### Selecting by surface energy among films that contain iron

The task is to identify, from 10 films that contain iron, a crystal whose surface energy equals 2.728 J/m² within 0.100 J/m². I proceed candidate by candidate, calculating the surface energy with PBEsol in VASP 6.6.1. For each candidate I already have the mean nearest-neighbour distance from previous calculations, which the following table lists.

| candidate | crystal structure | film | mean nearest-neighbour distance (Å) |
|---|---|---|---|
| MnFeNi(100) | I4mm | 3.6 Å | 2.3693 |
| MnGaFeBi(100) | Pmn2_1 | 6.2 Å | 2.5317 |
| RbZrFeAs2(100) | I-4m2 | 8.4 Å | 2.6568 |
| AlFeCo2(110) | Heusler | 8.0 Å | 2.3767 |
| Fe3Ni2(0001) | R-3m | 4.0 Å | 2.3079 |
| FeCoB(010) | Ima2 | 7.5 Å | 2.0198 |
| FeNi5(110) | Pmmm | 8.0 Å | 2.4226 |
| FeB4(010) | Pnnm | 10.5 Å | 1.7405 |
| NbFeO4(010) | Cmmm | 6.7 Å | 1.9293 |
| NbFeSb(110) | half-Heusler | 10.4 Å | 2.4628 |

To choose among the candidates, I rely on a trend seen in earlier results for films that contain iron: where the mean nearest-neighbour distance is larger, the surface energy is mostly lower. I began with MnFeNi(100), for which the surface energy comes out as 3.042 J/m². This is too high, so I turned to a crystal with a larger mean nearest-neighbour distance: NbFeSb(110), whose mean nearest-neighbour distance is 2.4628 Å. It gives 2.226 J/m². The straight line through the previous two points meets the target at a mean nearest-neighbour distance near 2.4053 Å. I chose FeNi5(110), at 2.4226 Å, as the nearest remaining candidate and found 2.317 J/m². The result is below the target. Moving to a smaller mean nearest-neighbour distance, I took AlFeCo2(110), at 2.3767 Å, which gives 2.604 J/m². The search therefore ends without a match. Taken together with the rule I followed in choosing candidates, the results so far place the wanted crystal at a mean nearest-neighbour distance between 2.3693 Å and 2.3767 Å, yet none of the candidates I have not tried falls in that interval. The nearest result came from AlFeCo2(110), at 2.604 J/m².